### Lattice parameter c of GeSn (I-4m2) as a function of pressure

This section describes a search for the pressure that brings the lattice parameter c of GeSn (I-4m2) to 3.081 Å, within a tolerance of 0.004 Å. All runs used r2SCAN in VASP 6.6.1. Runs could be performed only at 0, 2, 4 and 6 GPa.

The first run, at 6 GPa, gives 2.989 Å.

Our value is too low. We know that pressure usually shortens the lattice parameters, so the next setting to try is 2 GPa, and it yields 3.044 Å.

Fitting a straight line to the last two points gives an estimate of about -0.7 GPa. The next run is at the nearest available setting, 0 GPa, and gives 3.078 Å.

This is within the tolerance of the target, and the search ends here.